# Picking out one of the crystals that contain zirconium by its formation energy

Which of 13 crystals that contain zirconium has a formation energy of -0.4039 eV/atom, within 0.1000 eV/atom? We calculate the formation energy with PBE in VASP, one candidate at a time. Previous calculations supply the mean nearest-neighbour distance for all candidates, which the table shows.

| candidate | structure | mean nearest-neighbour distance (Å) |
|---|---|---|
| Zr3NbN4 | P4/mmm | 2.25 |
| Zr3Hf2NbN6 | P3m1 | 2.26 |
| Zr3Hf2CN4 | I4mm | 2.28 |
| ZrHfO4 | Pmmn | 2.07 |
| ZrTaSiGe | Pmm2 | 2.68 |
| SrZrSi2Ge2 | Imm2 | 2.61 |
| ZrHfIrP | Pm | 2.60 |
| ZrTaSi2 | Pmmn | 2.64 |
| Sr2ZrNbO6 | P4/mmm | 2.21 |
| ZrPtSi | half-Heusler | 2.65 |
| ZrHfTi2N2 | Pm | 2.15 |
| Y2ZrHf2Ti3 | Fmm2 | 2.99 |
| ZrHf2CN2 | C2/m | 2.27 |

Earlier results on crystals that contain zirconium point to a trend: where the mean nearest-neighbour distance is larger, the formation energy is mostly higher. This trend guides the choice. We begin the search with ZrPtSi and obtain -1.0333 eV/atom. The result falls short, so we pick ZrTaSiGe, whose mean nearest-neighbour distance is larger at 2.68 Å. We obtain -0.3385 eV/atom. So this is the crystal we want. The search takes two runs in total.